The strain normal to the plane of ZnSe (wurtzite) is to be brought to −0.84 %, within 0.20 %, by adjusting the biaxial strain in the (10-10) plane. Each run is a PBE calculation in VASP. Runs can be performed only at -2.4, -1.2, +1.2 and +2.4 %.

A first run at −2.4 % gives 1.99 %. Given that a crystal that is stretched in a plane usually gets thinner across it, a value that is too high points towards −1.2 %. The run at that setting gives 0.97 %.

From the last two runs, a linear estimate puts the target at about +0.9 %. At +1.2 %, the nearest setting to this, the result is −0.91 %. The result meets the target within the tolerance, and the search stops here, after three runs.